Determining the pressure needed for a given volume per atom of KNaTa2O6 (Amm2)

This section shows how the pressure needed for a volume per atom of 12.39 Å³ in KNaTa2O6 (Amm2) can be found by calculation. We accept a deviation of 0.03 Å³ and use PET-OMat-S in UPET. It should be kept in mind that runs are possible at 0, 2.5, 5, 7.5 and 10 GPa and at no other settings.

To begin with, we try 0 GPa, and the result is 12.83 Å³. Our result is too high, and we use what is known to decide the next step. As pressure lowers the volume per atom, the appropriate setting is 2.5 GPa. With it we obtain 12.66 Å³. A linear estimate from the last two runs places the target near 6.5 GPa. The closest setting we can use is 7.5 GPa, and there the result is 12.37 Å³. Since this value is close enough to the target of 12.39 Å³, the search is complete. It took three runs.